## Tuning the mean nearest-neighbour distance of LaAl3C3 (P6_3/mmc) by pressure

The mean nearest-neighbour distance of LaAl3C3 (P6_3/mmc) should come to 2.1157 Å, within 0.0020 Å. The pressure that achieves this is sought with PET-OMat-S in UPET 0.3.1. The available settings are 0, 3, 6 and 9 GPa, and nothing in between can be run.

The first run, at 0 GPa, gives 2.1446 Å. Because pressure usually brings the atoms closer together, a value that is too high calls for a move toward 3 GPa. There the result is 2.1302 Å.

The last two results, joined by a straight line, point to about 6.0 GPa. At 6 GPa, the closest setting, the value is 2.1170 Å. This lies within the tolerance. Done in three runs.